Exercise: setting the lattice parameter a of LaB6 (Pm-3m) by changing the pressure

In this exercise, we look for the pressure at which LaB6 (Pm-3m) has a lattice parameter a of 4.0868 Å, to within 0.0030 Å. The calculations use LDA in CP2K. You can only run the calculation at the following settings: 0, 2, 4, 6 and 8 GPa.

The first run, at 0 GPa, gives 4.1023 Å.

We move to 2 GPa, since the value so far is too high and pressure usually shortens the lattice parameters. This run gives 4.0878 Å. That is close enough to the target of 4.0868 Å, and we stop after two runs.